This memo tracks a search on PbTe (rock salt). The biaxial strain in the (110) plane is varied until the band gap is 1.046 eV within 0.009 eV. All runs use G0W0@PBE in VASP. All geometries come from a prior relaxation with PBE. We can run at -1.5, -1, -0.5 and 0 % and at no other setting.

Start at 0 %. Result: 1.156 eV.

The first run used a setting at the end of the range. Its result was too high. Only settings on one side remain. The next run uses -1 %. It gives 1.050 eV.

This falls within the tolerance, and the search is done.